Using PBEsol in VASP, I went through 10 crystals that contain zirconium one at a time to find one with a volume per atom of 14.08 Å³, allowing 0.30 Å³.

Here is the mean atomic mass for each candidate, which was known beforehand.

```
candidate    structure  mean atomic mass (u)
Zr2Ti2NbN5        Immm                  44.1
ZrTaNb5N7           Cm                  59.6
CaZrAl2O6         Imm2                  28.1
Zr3HfNi4Sn4      P-43m                  96.8
SrZrO2             R3m                  52.7
Ce3ZrO8         P4/mmm                  53.3
ZrTaZnPd          P4mm                 111.0
ZrTiSi2           P2/m                  48.8
SrZrAl2O6         Imm2                  32.9
ZrSi              Pnma                  59.7
```

Earlier results for crystals that contain zirconium showed that those with a higher mean atomic mass mostly had a larger volume per atom, so I used that to guide the choice.

1. My first pick was Zr3HfNi4Sn4, with a result of 18.56 Å³.
2. Since the value was too high, I went for ZrSi, with a lower mean atomic mass of 59.7 u. It came out at 17.31 Å³.
3. That was too high, so I took a crystal with a lower mean atomic mass next: SrZrAl2O6, with a mean atomic mass of 32.9 u. It gave 10.28 Å³.
4. A straight line through the last two results put the target at a mean atomic mass of about 47.4 u. Of the crystals left, ZrTiSi2 came nearest (48.8 u), and it gave 15.84 Å³.
5. From a linear estimate based on the last two results, the target corresponded to a mean atomic mass of roughly 43.8 u. The closest remaining candidate was Zr2Ti2NbN5, at 44.1 u, which gave 10.60 Å³.

No untried candidate had a mean atomic mass between 44.1 u and 48.8 u, which is where the results and the search rule placed the crystal we were after. I closed the search at that point. The closest value came from ZrTiSi2, at 15.84 Å³.